**Dependence of the formation energy of WSnTe4 (Imma) on share of Te replaced by Se**

To locate the share of Te replaced by Se that brings the formation energy of WSnTe4 (Imma) to -0.26 eV/atom (tolerance 0.02 eV/atom), we carried out a series of r2SCAN calculations with VASP. Calculations are available only at the following settings: 0, 25, 50, 75 and 100 %.

We began at 25 %, which yields -0.10 eV/atom.

The result is too high. Because one run does not reveal the trend, a further calculation at 0 % was carried out, giving -0.02 eV/atom.

From a linear estimate based on the last two runs, the target should be reached near 75 %. The run at 75 %, the nearest available setting, gives -0.26 eV/atom.

The tolerance is thus satisfied, and the search terminates after three runs.